### Search among crystals that contain germanium for a given band gap

I want to find which of the 9 crystals that contain germanium reaches a band gap of 3.13 eV, within 0.20 eV. To answer this I calculate one candidate at a time with GLLB-SC in GPAW 26.7.0. The crystal structures were relaxed beforehand with LDA. Known values of the mean atomic mass for all candidates:

| candidate | structure | mean atomic mass (u) |
|---|---|---|
| Si7GeC8 | P3m1 | 23 |
| Ge3TeSeS | P3m1 | 76 |
| SiGeO4 | I4_1md | 27 |
| Ge2TeS | Cm | 76 |
| SiGeO4 | Pmn2_1 | 27 |
| Mg2TiGeO6 | R3 | 27 |
| GeSnO4 | Pmn2_1 | 43 |
| SiGe3 | P6_3mc | 61 |
| GeSnTe2 | Cm | 112 |

Earlier results for crystals that contain germanium show that those with a higher mean atomic mass mostly have a smaller band gap. This relation guides the choice among the candidates.

First run: SiGeO4 (Pmn2_1), giving 5.47 eV.

Since the result is above the target, I picked a crystal with a higher mean atomic mass: SiGe3, at 61 u. It gives 0.54 eV.

A linear estimate from the last two results points to a mean atomic mass near 43 u. The closest remaining crystal is GeSnO4, at 43 u, which gives 3.27 eV.

That matches the target of 3.13 eV, and the search ends after three runs.